At what share of Zn replaced by Cd does the mean nearest-neighbour distance of ZnTe (zinc blende) come to 2.66 Å, within 0.01 Å? This is answered by calculations with LDA, carried out in VASP. The data set contains runs for 0, 25, 50, 75 and 100 %, and for no other settings.

Starting at 0 %, the calculation gives 2.60 Å. The first run used a setting at one end of the available range, and its value came out too low. Only settings on one side of it remain, so the next run uses 50 %. It gives 2.66 Å. This meets the target of 2.66 Å within the tolerance. The search took two runs in total.